Search among crystals that contain hafnium for a given density

Among 15 crystals that contain hafnium, one with a density of 8.95 g/cm³, within 0.20 g/cm³, is to be found. Candidates are calculated one at a time with PBEsol in VASP 6.6.1.

Known in advance for all candidates is the mean atomic mass, given in the following table.

| candidate | structure | mean atomic mass (u) |
|---|---|---|
| Zr3Hf3C2N2 | R3 | 86.1 |
| Zr4HfWN6 | Pm | 67.6 |
| HfIr2 | cubic Laves | 187.6 |
| NaLaHf2O6 | Pmm2 | 61.5 |
| ZrHfSO3 | Pmm2 | 58.3 |
| ZrHfNb2O8 | P2 | 48.6 |
| HfAg2PbO4 | P-3m1 | 83.2 |
| Ba3Zr2HfO9 | P4/mmm | 61.1 |
| ZrHf2TiS8 | I-4 | 62.7 |
| BaCaZrHfO6 | Pm | 54.3 |
| LiHf2BiO6 | R3 | 66.9 |
| BaSrHf2Pd4Bi4 | R3m | 153.6 |
| HfMo2C3 | P-3m1 | 67.7 |
| Hf2PC | P-3m1 | 100.0 |
| ZrHfTi3MoN6 | Cm | 49.4 |

Earlier results for crystals that contain hafnium show that those with a higher mean atomic mass mostly have a higher density. This was used to guide the choice. The first candidate is HfMo2C3, with a density of 10.46 g/cm³. Too high. Next comes ZrHfNb2O8, whose mean atomic mass is lower (48.6 u). Result: 6.74 g/cm³. A straight line through the last two points meets the target at a mean atomic mass of about 59.9 u. Ba3Zr2HfO9 is taken as nearest, at 61.1 u, and gives 7.00 g/cm³. Too low. Next comes Zr4HfWN6, whose mean atomic mass is higher (67.6 u). Result: 9.87 g/cm³. Above target, so the next candidate has a lower mean atomic mass: NaLaHf2O6 at 61.5 u, giving 7.56 g/cm³. Below target, so the next candidate has a higher mean atomic mass: LiHf2BiO6 at 66.9 u, giving 8.70 g/cm³. No crystal was found after six runs. A mean atomic mass between 66.9 u and 67.6 u is indicated by the results and by the rule that guided the search. No untried candidate lies in this interval. The nearest value obtained was 8.70 g/cm³, for LiHf2BiO6.